Which of the nitrogen-doped crystals has the wanted substitution energy

The question was which of 10 nitrogen-doped crystals reaches a substitution energy of 4.0 eV within 0.1 eV, and we answered it by calculating one candidate at a time with SevenNet-0 in SevenNet.

From earlier calculations, the candidates have the following values of change in volume per atom.

| candidate | crystal structure | defect | change in volume (%) |
|---|---|---|---|
| Ga3InCd2O8 | R-3m | N-doped, cell of 28 atoms | 0.65 |
| Mg3ZnO4 | Pmm2 | N-doped, cell of 32 atoms | 0.93 |
| Zn2Al3GaO8 | R-3m | N-doped, cell of 28 atoms | 0.93 |
| BaSrTa2O6 | P4/mmm | N-doped, cell of 40 atoms | 0.12 |
| Mg2TiGeO6 | R3 | N-doped, cell of 40 atoms | 0.81 |
| Al3In5Sb6P2 | Pm | N-doped, cell of 32 atoms | -3.30 |
| Ba2ZrNbO6 | P4/mmm | N-doped, cell of 40 atoms | 0.02 |
| Cd2As2O7 | C2/m | N-doped, cell of 33 atoms | 0.14 |
| Al2P3H3O9 | P6_3/m | N-doped, cell of 34 atoms | 0.36 |
| TiO2 | Pbcn | N-doped, cell of 24 atoms | 0.99 |

In earlier results for nitrogen-doped crystals, the substitution energy was mostly higher where the change in volume per atom was larger. The search uses this as a guide.

For N-doped Mg3ZnO4, the first candidate, the substitution energy is 4.9 eV.

The result exceeds the target, so the next choice was N-doped Cd2As2O7, with its smaller change in volume per atom of 0.14 %. It gives 4.0 eV.

This lies within the tolerance around the target of 4.0 eV, so this crystal is the one sought, found after two runs.